## Finding the biaxial strain in the (110) plane at which ZrHf2NbO8 (P-4m2) reaches a given strain normal to the plane

ZrHf2NbO8 (P-4m2): which biaxial strain in the (110) plane gives a strain normal to the plane of 0.27 %, to within 0.05 %? Calculations with PET-OMAD-S in UPET 0.3.1 should answer this. The available settings are -1, -0.5, +0.5 and +1 %. No runs are possible between or beyond them.

Run 1, at +1 %, gives -0.51 %. The result is too low, and a crystal that is stretched in a plane usually gets thinner across it. Moved to +0.5 % accordingly, which gives -0.26 %.

From a linear estimate the target lies at about -0.56 %. The run at -0.5 %, as near as is available, gives 0.25 %. Inside the tolerance, so search finished. Total: three runs.

Summary of the runs above, earliest first.

| strain (%) | normal strain (%) |
|---|---|
| 1 | -0.51 |
| 0.5 | -0.26 |
| -0.5 | 0.25 |